### A crystal with the wanted change in volume per atom among point defects in crystals that contain zirconium

Among 14 point defects in crystals that contain zirconium, I looked for one with a change in volume per atom of 1.2 %, within 0.2 %, calculating one at a time with PBE+D3(BJ) in VASP 6.6.1.

I have listed the distance to the site's neighbours for every candidate below, as known from earlier calculations.

```
candidate   crystal structure                                                             defect  mean distance to neighbours (Å)
Zr2HfSe4S2               P3m1                                          P-doped, cell of 36 atoms                            2.563
ZrTe2               CdI2 type                    12.5% I, +1% biaxial strain in the (0001) plane                            2.962
ZrNbTeS3                 P3m1                                         Sc-doped, cell of 24 atoms                            2.459
Zr2TeS3                  P3m1  I-doped, +3% biaxial strain in the (0001) plane, cell of 24 atoms                            3.039
ZrHfTiSe6                P3m1                                         Sc-doped, cell of 36 atoms                            2.663
Zr2HfSeS5                P3m1                                         Bi-doped, cell of 36 atoms                            3.114
ZrHfSnSe6                P3m1                                         Ta-doped, cell of 36 atoms                            2.621
ZrHf2Se6                P-3m1                                         Ta-doped, cell of 36 atoms                            2.615
ZrHf2TeSe5               P3m1                                          I-doped, cell of 36 atoms                            2.925
ZrHfSnS6                 P3m1                                         La-doped, cell of 36 atoms                            2.764
ZrHf3Se2S6                 Cm                                         As-doped, cell of 24 atoms                            2.699
ZrSnS4                   P3m1                                                           2.78% Sb                            3.010
ZrSnSe2S2                  Pm                                          I-doped, cell of 24 atoms                            3.020
ZrHf2SeS5                P3m1                                         Sb-doped, cell of 36 atoms                            2.945
```

The guide here was a trend from earlier results for point defects in crystals that contain zirconium, in which a larger distance to the site's neighbours mostly comes with a larger change in volume per atom.

First up was As-doped ZrHf3Se2S6, with a result of -0.5 %. That is too low, so the next candidate needed a larger distance to the site's neighbours: I-doped ZrHf2TeSe5, with 2.925 Å. It gave 0.1 %. With the result too low, I-doped Zr2TeS3 came next because of its larger distance to the site's neighbours (3.039 Å). It gave 4.2 %. Drawing a straight line through the last two points suggests a distance to the site's neighbours of roughly 2.956 Å. The closest remaining candidate is ZrTe2 with 12.5% I, at 2.962 Å, which gave 1.3 %. This one fits, and the search ended after four runs.